Which pressure gives La2SnS2N2 (P-6m2) a density of 5.783 g/cm³, within 0.009 g/cm³, is determined here by calculations with revPBE+D3(BJ) in SIESTA. Runs could be performed at 0, 1, 2 and 3 GPa and at no other settings.

The first run, at 0 GPa, gives 5.655 g/cm³.

Here the value was too low, and pressure raises the density. The next setting chosen on that basis was 2 GPa, giving 5.782 g/cm³. That result is within the tolerance, and no further runs were needed.